A bulk modulus of 118.62 GPa, within 7.00 GPa, is sought among 14 crystals of two elements. Candidates are calculated one after another with MACE-MPA-0 in MACE 0.3.16.

The volume per atom of every candidate is known from earlier calculations. It is listed in the following table.

| candidate | structure | volume per atom (Å³) |
|---|---|---|
| RhPb | R-3m | 20.230 |
| TaPd5 | F-43m | 16.303 |
| Si5Ge7 | Cm | 22.134 |
| TiCu | Pmma | 14.407 |
| YTl3 | Cu3Au type | 27.282 |
| ZrO2 | P4_2/mnm | 13.331 |
| Fe3Pd5 | Pm | 14.457 |
| NbZn2 | cubic Laves | 15.176 |
| NbPt3 | Cu3Au type | 15.980 |
| Ni3Bi4 | C2/m | 21.529 |
| Ge7C | P-43m | 19.915 |
| NiSn2 | P-3m1 | 21.075 |
| MnRu3 | Pmmm | 13.597 |
| Ti2Pt | antifluorite | 19.013 |

For crystals of two elements, earlier results link a larger volume per atom with a lower bulk modulus in most cases. The choice of the next candidate followed this rule.

The search begins with NbPt3, which gives 231.62 GPa. This is too high. A crystal with a larger volume per atom is next. This is Si5Ge7, with a volume per atom of 22.134 Å³. It gives 81.21 GPa. From the last two results, a linear estimate gives a volume per atom of about 20.603 Å³. The next candidate is RhPb, with 20.230 Å³. It gives 77.73 GPa. For RhPb, the value went the wrong way. So the volume per atom alone does not decide the result. The search goes on. Since the value is too low, Ti2Pt is chosen next for its smaller volume per atom of 19.013 Å³. It yields 111.84 GPa. The crystal meets the condition. The search took four runs.